Finding a crystal with a given formation energy among crystals of two elements

The task is to find, among 8 crystals of two elements, one whose formation energy equals 0.5180 eV/atom within 0.1000 eV/atom. Calculations with vdW-DF2 in VASP are done one candidate at a time.

For each candidate, the volume per atom has already been calculated. We collect these values here.

```
candidate,structure,volume per atom (Å³)
Al2O3,R-3c,9.02
Se2C,Pa-3,33.16
HgCl2,Pnma,29.76
Al2O3,Cmc2_1,13.80
Mg2Si,antifluorite,21.83
Al2O3,C2/m,9.93
Be2Si,antifluorite,12.52
CO2,Pa-3,14.43
```

For crystals of two elements, earlier results indicate that the volume per atom and the formation energy tend to rise together. This informs which candidate to try. The starting candidate is CO2. The value obtained is -1.5416 eV/atom. This is too low. The next candidate should have a larger volume per atom. We take Mg2Si, with a volume per atom of 21.83 Å³. It gives -0.1928 eV/atom. The result lies below the target. We therefore turn to a crystal with a larger volume per atom: HgCl2, at 29.76 Å³. Its value is -0.6733 eV/atom. Against expectation, HgCl2 moved away from the target. The volume per atom is a useful guide, but not a complete one. We proceed. With the result below the target, the next choice is Se2C, which has a larger volume per atom of 33.16 Å³. Its result is 0.5056 eV/atom. The search is complete after four runs. This is the crystal sought.